## Finding the biaxial strain in the (001) plane that gives Sr3CaSe4 (Cmmm) a chosen density

At which biaxial strain in the (001) plane does the density of Sr3CaSe4 (Cmmm) reach 4.32 g/cm³, within 0.01 g/cm³? Calculations with PBE in GPAW answer this. Runs can be made at -2.4, -1.6, -0.8 and 0 % only.

The search starts at 0 %. This gives 4.27 g/cm³. The last result was too low. In general, stretching a crystal usually lowers its density. This led to −0.8 % as the next setting, with a result of 4.32 g/cm³. The result lies within the tolerance. No further runs were needed.